## Finding a crystal with a given minimum direct gap among crystals of three elements

A crystal with a minimum direct gap of 4.53 eV, within 0.10 eV, was sought among 9 crystals of three elements. The minimum direct gap was calculated for one candidate after another with GLLB-SC in GPAW. Structural relaxation had been carried out beforehand with PBEsol. The mean atomic mass is already known for every candidate and is listed below:

```
candidate         mean atomic mass (u)
CsAuCl3 (I4/mmm)                 87.25
Li2SnO3 (Cmc2_1)                 30.10
SrCd2As2 (P-3m1)                 92.46
ZrSi5N8 (F-43m)                  24.55
BaZrS3 (Pnma)                    64.95
AlBAs2 (P-4m2)                   46.91
Cd3HgTe4 (Cm)                   131.03
Cs2PtCl6 (Fm-3m)                 74.84
YTlS2 (R-3m)                     89.35
```

Earlier results for crystals of three elements show that those with a higher mean atomic mass mostly have a smaller minimum direct gap, and this was used to guide the choice of candidates.

1. The first calculation was done for BaZrS3 and gave a minimum direct gap of 2.24 eV.
2. Too low a result was obtained, and the next candidate, ZrSi5N8, was picked for its lower mean atomic mass of 24.55 u. Its result is 5.92 eV.
3. The last two results, joined by a straight line, reach the target at a mean atomic mass of about 39.81 u. The candidate nearest to this, AlBAs2 (46.91 u), gave 1.15 eV.
4. From a straight line through the last two results, a mean atomic mass of about 31.07 u would be needed. Li2SnO3, with 30.10 u, is the closest of those left and gave 4.55 eV.

The target of 4.53 eV is met within the tolerance, so this crystal is the one that was sought.